For SiC (zinc blende), the volume per atom should reach 10.8 Å³, within 0.1 Å³. The task is to find the biaxial strain in the (110) plane at which this happens. Each run is a Vashishta calculation in LAMMPS. We were limited to runs at -3, -1.5, 0, +1.5 and +3 %.

The search begins at -1.5 %. Here the result is 10.1 Å³.

So far the result is too low. Since stretching a crystal usually gives it more volume, the next setting should be 0 %. The run with 0 % gives 10.3 Å³.

The last two runs define a straight line. This line reaches the target at roughly +3.7 %. The run at the nearest setting, +3 %, gives 10.8 Å³.

This is within the tolerance. The search is complete.